The task was to determine the strain along the line at right angles to a shortest lattice vector under uniaxial stress that brings the minimum direct gap of W2Mo2Se3S5 (single layer) to 1.732 eV within 0.008 eV. I used r2SCAN in VASP 6.6.1 for this. The calculations can only be carried out at 0, +1.2, +2.4 and +3.6 %, so the answer is limited to these settings.

The calculation at +1.2 %, the first of the series, gave 1.685 eV.

This value is too low. As one run does not show which way to go, I tried +3.6 % next, which gave 1.571 eV.

The last two runs, joined by a straight line, suggest about +0.2 %. At 0 %, the nearest setting available, the result was 1.735 eV.

At 0 % the value of 1.735 eV meets the target of 1.732 eV, and the search was complete after three runs.